### Search over the thickness of a film with (110) faces for a desired mean nearest-neighbour distance of HfCoSi (half-Heusler)

We want to find the thickness of a film with (110) faces at which HfCoSi (half-Heusler) has a mean nearest-neighbour distance of 2.41 Å, allowing a tolerance of 0.01 Å. The calculations use PET-OMat-S in UPET 0.3.1. We were able to run the calculations at 4, 6.1, 8.1 and 10.1 Å, and at no other settings.

The first run, at 4 Å, gives 2.31 Å.

With the first run at the extreme setting and its value too low, there is no room to move outward. The search proceeds with 8.1 Å and obtains 2.38 Å.

That moved in the right direction, though not far enough. Continuing to 10.1 Å gives 2.41 Å.

This is within the tolerance, and the search ends with three runs in total.

The runs are gathered below in the order they were performed.

| thickness (Å) | mean nearest-neighbour distance (Å) |
|---|---|
| 4 | 2.31 |
| 8.1 | 2.38 |
| 10.1 | 2.41 |